**Determination of the pressure at which KHgCl3 (cubic perovskite) attains a prescribed volume per atom**

The following question is considered: at which pressure is a volume per atom of 29.112 Å³ obtained for KHgCl3 (cubic perovskite), within 0.080 Å³? It is answered by calculations with r2SCAN in VASP. The settings open to calculation are restricted to 0, 0.5, 1 and 2 GPa.

The first run, at 2 GPa, gives 27.884 Å³. The value obtained so far is too low. Since pressure lowers the volume per atom, the next run is made at 0.5 GPa, which gives 28.954 Å³.

The last step went in the right direction but not far enough, so the next run is made at 0 GPa. It gives 29.362 Å³. The search ends without a setting that satisfies the tolerance. The target of 29.112 Å³ is enclosed by the results for 0 GPa and 0.5 GPa, two neighbouring settings, and the smaller deviation is found at 0.5 GPa, where the value is 28.954 Å³. Linear interpolation places the target at about 0.31 GPa.